### Locating the biaxial strain in the (010) plane that yields a desired mean nearest-neighbour distance for Ag2PdO2 (Immm)

Using VASP with r2SCAN+rVV10, we search for the biaxial strain in the (010) plane that brings the mean nearest-neighbour distance of Ag2PdO2 (Immm) to 2.1327 Å within 0.0007 Å. The accessible settings are restricted to -2, -1, 0, +1 and +2 %.

At 0 %, the initial calculation yields 2.1366 Å.

The value is too high. To learn which way to move, a second run at +1 % is made, giving 2.1330 Å.

No further adjustment is required, as this result meets the tolerance.